### Target mean nearest-neighbour distance of KCl (rock salt) by varying the pressure

Question: which pressure gives KCl (rock salt) a mean nearest-neighbour distance of 3.03 Å, to within 0.01 Å? Runs with GPAW 26.7.0 at the r2SCAN+D3(BJ) level settle it. The calculations are limited to 0, 2, 4 and 8 GPa.

At 0 GPa, the starting value is 3.11 Å.

2 GPa is run next, because the value is too high and pressure usually brings the atoms closer together. It gives 3.03 Å. This lies close enough to the target of 3.03 Å, and the search is complete after two runs.